The mean nearest-neighbour distance of TiS (WC type) depends on the strain along [0001] under uniaxial stress. Using PET-OMAD-S in UPET, we search for the setting that brings it to 2.4453 Å, within 0.0010 Å. Only the settings -2, -1, 0, +1 and +2 % can be used in the calculations.

At 0 %, the calculation yields 2.4481 Å. It is known that stretching a crystal usually moves its atoms apart. With the present value too high, the search therefore continues with -2 %, and the result is 2.4364 Å. The target is bracketed by the runs at -2 % and 0 %. A run at -1 %, which lies between them, gives 2.4422 Å. Although the target of 2.4453 Å lies between the results for -1 % and 0 %, which are adjacent among the available settings, neither is close enough. Setting 0 % comes closest, with 2.4481 Å. Interpolating linearly, the target would be reached at about -0.5 %.